Aim: among 10 crystals that contain magnesium, find one with a density of 5.79 g/cm³, within 0.10 g/cm³. Candidates are calculated one by one with MACE-MPA-0 in MACE 0.3.16.

Known mean atomic mass of the candidates:

| candidate | mean atomic mass (u) |
|---|---|
| Mg3Si2GeP3N3 (P31m) | 28.05 |
| Mg2ZnCdO4 (C2/m) | 36.30 |
| Mg2Hf (cubic Laves) | 75.70 |
| Mg2SeS (R3m) | 39.91 |
| Mg2ZrSnO6 (Fm-3m) | 35.45 |
| MgAl (R-3m) | 25.64 |
| LaYMgO4 (I4mm) | 45.16 |
| MgSiP2 (I-42d) | 28.58 |
| NaMgF3 (Pnma) | 20.86 |
| BaLi2MgAsPO8 (P3) | 29.24 |

Since a higher mean atomic mass has mostly meant a higher density for crystals that contain magnesium in earlier results, the next candidate is picked by its mean atomic mass. The search starts with BaLi2MgAsPO8, which gives 4.04 g/cm³. The result is too low. Next comes LaYMgO4, whose mean atomic mass is higher (45.16 u). It gives 5.72 g/cm³. This crystal is the one the search was looking for.